Strain normal to the plane of NiRu3 (Pmm2) as a function of biaxial strain in the (001) plane

Calculations with LAK in VASP are used to find the biaxial strain in the (001) plane at which NiRu3 (Pmm2) has a strain normal to the plane of 1.252 %, within 0.100 %. Only the settings -1.5, -0.75, +0.75 and +1.5 % are available for runs.

At +1.5 %, a value of −1.067 % is obtained in the first run. The value obtained so far is too low. Since a crystal that is stretched in a plane usually gets thinner across it, −0.75 % was run next, and 0.598 % was obtained. A straight-line estimate through the last two points gives about −1.63 %. The nearest available setting is −1.5 %, and it yields 1.238 %. This is within the tolerance, and the search ends after three runs.